At which strain along [110] under uniaxial stress does the volume per atom of SrTi2PbO6 (P4mm) come to 11.960 Å³, within 0.010 Å³? I answered this with calculations using WC in SIESTA. Only -3, -1.5, 0, +1.5 and +3 % can be used as settings.

At 0 %, the first calculation yields 12.074 Å³. The value so far is too high. Since stretching a crystal usually gives it more volume, I moved to -1.5 %, which gave 12.009 Å³. Drawing a straight line through the two most recent results puts the target at roughly -2.6 %. The nearest setting I can use is -3 %. It gives 11.959 Å³. This falls within the tolerance, which ends the search after three runs.